Among 13 calcium-doped crystals that contain oxygen, we look for a change in volume per atom of 1.7 % within 0.2 %, running PBEsol calculations in Quantum ESPRESSO for one candidate at a time.

For each candidate, the distance to the site's neighbours is already known from earlier calculations:

```
candidate   crystal structure                      defect  mean distance to neighbours (Å)
Sr3Ti2O7               I4/mmm  Ca-doped, cell of 48 atoms                            2.726
LiNbO2               P6_3/mmc  Ca-doped, cell of 32 atoms                            2.216
Sc2ZnO4                   R3m  Ca-doped, cell of 28 atoms                            2.335
Ba3SrNb2O9              P-3m1  Ca-doped, cell of 30 atoms                            2.876
Na6S2ClO8F              Fm-3m  Ca-doped, cell of 36 atoms                            2.367
BaNaSrClO6              F-43m  Ca-doped, cell of 40 atoms                            2.238
SnO2                 P4_2/mnm  Ca-doped, cell of 24 atoms                            2.235
Sr2TiNbO6                I4/m  Ca-doped, cell of 30 atoms                            2.774
Sr2ZrTiO6                I4/m  Ca-doped, cell of 30 atoms                            2.801
Sr2ZrHfO6                I4/m  Ca-doped, cell of 30 atoms                            2.667
Na2TaO3                  C2/m  Ca-doped, cell of 36 atoms                            2.364
YAlO3                    Imma  Ca-doped, cell of 40 atoms                            2.377
KCoO2                  P4/nmm  Ca-doped, cell of 32 atoms                            2.374
```

The search relies on earlier results for calcium-doped crystals that contain oxygen, in which a larger distance to the site's neighbours mostly comes with a smaller change in volume per atom.

For Ca-doped Na2TaO3, the first candidate, we get 0.2 %. We are below the target and move to a smaller distance to the site's neighbours: Ca-doped LiNbO2, at 2.216 Å, yields 3.6 %. The linear estimate through the last two points is a distance to the site's neighbours of 2.299 Å. The nearest candidate still open is Ca-doped Sc2ZnO4, with 2.335 Å. The result is 1.7 %. This is the crystal in question, and the search ends after three runs.